Here we want to know what strain along [110] under uniaxial stress brings the volume per atom of ZrO2 (P4_2/nmc) to 10.84 Å³, within a tolerance of 0.01 Å³. Each step is a calculation with LDA using CP2K. You cannot pick any value you like here. Runs are possible at 0, +1.2, +2.4 and +3.6 %, and at no other settings.

To begin, a run at 0 % yields 10.77 Å³.
So far the value is too low. Since stretching a crystal usually gives it more volume, the next setting should lie on the side this points to, so we try +2.4 %. It gives 10.93 Å³.
A straight line through the last two runs reaches the target at about +1.1 %. The nearest available setting is +1.2 %, which gives 10.85 Å³.
This result is close enough to the target of 10.84 Å³, and the search stops here after three runs.